## Finding the pressure at which AlIn4Sb5 (Imm2) reaches the wanted change in volume per atom

This report tracks a search for the pressure that brings the change in volume per atom of AlIn4Sb5 (Imm2) to −3.2 % within 0.1 %, using PBEsol in VASP. Calculations can be run at 0.5, 1, 1.5 and 2 GPa and at no other settings.

Starting at 0.5 GPa gives −1.2 %.

Result of the first run: too high, at the end of the range of settings. The search therefore continues on the one remaining side, with 1.5 GPa, which gives −3.2 %. The result meets the target of −3.2 % within tolerance, and the search is complete.